The biaxial strain in the (0001) plane that brings the maximum zone-centre phonon frequency without LO shift of MoSe2 (P6_3/mmc) to 348.32 cm⁻¹ ± 0.50 cm⁻¹ is sought, using PBE+D3(BJ) in GPAW 26.7.0. Runs are possible only at -2, -1, 0, +1 and +2 %.

The search begins at 0 %, with a result of 350.93 cm⁻¹. The result exceeds the target. A second run at -1 %, to find the direction, gives 353.42 cm⁻¹. A straight line through the last two runs reaches the target near +1.0 %. The nearest available setting, +1 %, gives 348.17 cm⁻¹. With this result inside the tolerance, the search ends. It took three runs.